Among 10 crystals of space group Pmn2_1, one with a mean nearest-neighbour distance of 2.61 Å (tolerance 0.02 Å) is sought. Each candidate is calculated in turn with PBE+D3(BJ) in VASP.

Each candidate's mean atomic mass is known beforehand and given below.

```
candidate  mean atomic mass (u)
MgZnO2                     30.4
NbBiSe4                   103.0
WMoTeS3                    83.9
CuSbBr2F2                  63.9
WMoTe3S                   115.8
WTe2                      146.3
CuSbSe2                    85.8
FeRuTeC                    74.1
BiSbS2Br2                  92.4
LiSbBr2F2                  54.4
```

The choice is guided by earlier results for crystals of space group Pmn2_1: a higher mean atomic mass mostly means a larger mean nearest-neighbour distance.

For WMoTeS3, tried first, the mean nearest-neighbour distance comes out at 2.45 Å.

Below the target, so a higher mean atomic mass is needed: NbBiSe4, at 103.0 u, gives 2.61 Å.

So this crystal is the one sought.